Which of the crystals that contain scandium has the wanted density of states near the Fermi level

Here, 8 crystals that contain scandium are candidates, and the task is to find one whose density of states near the Fermi level is 0.56 states/eV per atom, within 0.03 states/eV per atom. Density of states near the Fermi level is calculated for each in turn with PW91 in Quantum ESPRESSO. Values of the mean nearest-neighbour distance from earlier calculations are collected below for all candidates.

| candidate | mean nearest-neighbour distance (Å) |
|---|---|
| ScAg (CsCl type) | 2.971 |
| ScS (rock salt) | 2.607 |
| ScAs (rock salt) | 2.741 |
| ScRu (CsCl type) | 2.779 |
| ScSb (rock salt) | 2.939 |
| ScP (rock salt) | 2.655 |
| ScN (rock salt) | 2.255 |
| ScBi (rock salt) | 3.011 |

The choice is guided by earlier results for crystals that contain scandium: those with a larger mean nearest-neighbour distance mostly have a higher density of states near the Fermi level.

First, ScN is calculated, giving 0.02 states/eV per atom. Too low. Next comes ScS, whose mean nearest-neighbour distance is larger at 2.607 Å, and it gives 0.54 states/eV per atom. Here the result falls within the tolerance, identifying this crystal as the one looked for.